The density of states near the Fermi level of 15 crystals that contain platinum is to be calculated with PBE in ABINIT, one candidate at a time, until one meets 0.21 states/eV per atom within 0.02 states/eV per atom.

Values of the mean nearest-neighbour distance from earlier calculations are available for all candidates and appear in the table that follows.

| candidate | structure | mean nearest-neighbour distance (Å) |
|---|---|---|
| AgPt | WC type | 2.8013 |
| Pt2Si | P-62m | 2.4303 |
| NbPtIrW | Pmm2 | 2.7762 |
| PtIrWMo | Pmm2 | 2.7527 |
| AlPt3 | Cu3Au type | 2.7702 |
| PtMo | WC type | 2.7857 |
| CdPt | WC type | 2.8670 |
| ZnPtSn2 | P-3m1 | 2.6996 |
| Al2Pt | P4/mmm | 2.5902 |
| PtSn | NiAs type | 2.7696 |
| TiZnPt2 | Heusler | 2.7104 |
| MnPtAs | half-Heusler | 2.6053 |
| Cu3Pt | Fm-3m | 2.5675 |
| Pt3IrSi4 | Pm | 2.4264 |
| Al4Pt3Rh | R3 | 2.5775 |

For crystals that contain platinum, earlier results indicate that the density of states near the Fermi level is mostly higher where the mean nearest-neighbour distance is larger, and the search made use of this.

1. The search starts with CdPt, for which the density of states near the Fermi level is 0.54 states/eV per atom.
2. This is too high, so a crystal with a smaller mean nearest-neighbour distance comes next: MnPtAs, whose mean nearest-neighbour distance is 2.6053 Å. It gives 0.30 states/eV per atom.
3. To bring the result down, we choose a crystal with a smaller mean nearest-neighbour distance, Cu3Pt at 2.5675 Å, which gives 0.33 states/eV per atom.
4. Against the rule of thumb, the step to Cu3Pt moved the result away from the target. The mean nearest-neighbour distance is therefore not all that matters, and we carry on. Since the result lies above the target, we turn to a crystal with a smaller mean nearest-neighbour distance, namely Pt2Si (2.4303 Å), which yields 0.21 states/eV per atom.

The search thus ends with this crystal as the one that was sought.